### Adjustment of strain along [0001] under uniaxial stress to obtain a prescribed volume per atom for CsMgCl3 (P6_3/mmc)

The strain along [0001] under uniaxial stress at which the volume per atom of CsMgCl3 (P6_3/mmc) equals 28.4 Å³ within 0.1 Å³ is sought. Calculations are carried out with PET-MAD-S 1.6 in UPET 0.3.1. Runs are possible at the following settings only: -0.75, 0, +0.75 and +1.5 %.

The search is started at 0 %, where 28.6 Å³ is found. Because stretching a crystal usually gives it more volume and the current value is too high, −0.75 % is chosen for the next run. It yields 28.4 Å³. This is within the tolerance around the target of 28.4 Å³, and the search is ended after two runs.